## Search over biaxial strain in the (001) plane for a specified density of K2S3 (Cmc2_1)

The aim is to establish, by PET-OMAD-S calculations in UPET, the biaxial strain in the (001) plane at which the density of K2S3 (Cmc2_1) equals 2.22 g/cm³ to within 0.01 g/cm³. Only the settings -3, -1.5, 0, +1.5 and +3 % are available for calculation.

At -1.5 % the result is 2.26 g/cm³. With the current result too high, the search moves to 0 %, because stretching a crystal usually lowers its density. The new value is 2.22 g/cm³. This is within tolerance of the target, so the search ends after two runs.